Calculations with PBE+D3(BJ) in VASP are used to determine the biaxial strain in the (0001) plane at which the maximum zone-centre phonon frequency without LO shift of Sb2TeSe2 (R-3m) equals 184 cm⁻¹, within 1 cm⁻¹. The settings at which a calculation may be performed are restricted to -1, 0, +1 and +2 %.

A starting value of 193 cm⁻¹ is obtained at 0 %. A value above the target is obtained, and a second point is needed to see the trend. At −1 %, the result is 197 cm⁻¹. Drawing a straight line through the two most recent results places the target at about +2.2 %. The calculation is carried out at +2 %, the setting closest to this, giving 184 cm⁻¹. The required value, 184 cm⁻¹, is reproduced within the tolerance, and the search is concluded.